Which of 12 crystals that contain manganese reaches a maximum atomic spin moment of 3.4 μB? A deviation of up to 0.1 μB is accepted. The candidates are calculated one after the other, using HISS in the unnamed plane-wave code. The calculations used structures relaxed earlier with PBEsol.

Earlier calculations give the density of states near the Fermi level for every candidate. The table lists them.

\begin{tabular}{lrr}
\hline
candidate & structure & DOS within 0.2 eV of the Fermi level (states/eV per atom) \\
\hline
Mn3Ge & P6\_3/mmc & 0.354 \\
Mn3Sn & P6\_3/mmc & 0.390 \\
MnAlGe & P4/nmm & 0.286 \\
MnGaNi & P6\_3/mmc & 0.241 \\
MnNi3 & Cu3Au type & 0.223 \\
MnRuGe & P6\_3/mmc & 0.290 \\
MnNiSn & P6\_3/mmc & 0.223 \\
Mn3As & Pm-3n & 0.517 \\
MnPtGe & P6\_3/mmc & 0.236 \\
MnAl & P4/mmm & 0.369 \\
Mn3Si & P6\_3/mmc & 0.328 \\
MnNiSi & P6\_3/mmc & 0.204 \\
\hline
\end{tabular}

The choice of candidates relies on earlier results for crystals that contain manganese. There, the maximum atomic spin moment mostly falls as the density of states near the Fermi level rises. Those with a higher density of states near the Fermi level mostly have a smaller maximum atomic spin moment.

First, MnNiSi is tried. Its maximum atomic spin moment is 4.0 μB. The last result is too high. A crystal with a higher density of states near the Fermi level is next. This is Mn3Sn, with a density of states near the Fermi level of 0.390 states/eV per atom. It gives 3.8 μB. Since the value is too high, Mn3As follows. Its density of states near the Fermi level of 0.517 states/eV per atom is higher. The calculation gives 3.5 μB. The tolerance is met. This crystal is the result of the search.